Target: a volume per atom of 11.7 Å³ for Nb2CN (Imm2), within 0.1 Å³. The setting to vary is the biaxial strain in the (010) plane. All runs use r2SCAN in VASP. Settings are fixed in advance. They are -1.5, 0, +1.5 and +3 %, and runs are possible at these only.

The first run is at +3 %. It gives 12.0 Å³. So far the result is too high. Since stretching a crystal usually gives it more volume, the search moves to +1.5 %. That run gives 11.7 Å³. The target is met. The search ends here, after two runs.